### Finding the pressure that gives Al2Ni5Pt (R-3m) a chosen lattice parameter a

Our goal is a lattice parameter a of 4.0262 Å for Al2Ni5Pt (R-3m), within 0.0020 Å, and the setting we can change is the pressure. We find it by running PBEsol calculations in SIESTA. We cannot choose any setting we like here. The only ones we can run are 0, 2, 4 and 6 GPa.

Our first calculation is at 0 GPa, and the result is 4.0398 Å. Let us use what we know from physics. The current value is too high, and pressure usually shortens the lattice parameters. That points us toward 4 GPa, and the calculation gives 4.0128 Å.

A straight line through the last two runs reaches the target at about 2.0 GPa. The nearest setting available is 2 GPa, and it gives 4.0258 Å. We have reached 4.0262 Å within the tolerance, and the search ends here.